The question considered here is at which biaxial strain in the (11-20) plane the transverse speed of sound of NaRhO2 (R-3m) reaches 3.34 km/s, to within 0.01 km/s. It is answered by calculations with PBEsol in Quantum ESPRESSO. Only the settings 0, +1, +2 and +3 % are accessible to calculation.

A first calculation at 0 % yields 3.38 km/s. A value that is too high at the extreme setting used first confines the search to one side. Accordingly, the next run is made at +1 % and gives 3.33 km/s. The target is reached at +1 %, with 3.33 km/s. A total of two runs was needed. Interpolated between the runs, the exact target of 3.34 km/s lies at approximately +0.80 %.